This search looks among 10 crystals that contain aluminium for one with a Debye temperature of 178.1 K, within 7.0 K. Candidates are calculated one by one with SevenNet-0 in SevenNet. The mean nearest-neighbour distance of every candidate is known from earlier calculations. We list them below.

```
candidate        structure  mean nearest-neighbour distance (Å)
ScAlGaInS6              R3                                2.456
Zr2Hf2TiAlN6            C2                                2.151
YScAl2In2N6           P3m1                                2.228
VAl2Mo5              P-4m2                                2.539
Al5Ni4Cu              C2/m                                2.411
AlGa7SbP7               Cm                                2.388
ScAl2          cubic Laves                                2.837
YAl2Ga2InN6             Cm                                1.966
TiAlCu        half-Heusler                                2.516
Al4CuIr               I422                                2.582
```

Earlier results for crystals that contain aluminium show a trend. Those with a larger mean nearest-neighbour distance mostly have a lower Debye temperature. We use this to guide the choice.

1. First, AlGa7SbP7 is calculated. The result is 320.0 K.
2. The result is above the target. The next choice is Al4CuIr, with a larger mean nearest-neighbour distance of 2.582 Å. It gives 176.3 K.

This crystal is the one we looked for. The search ends here.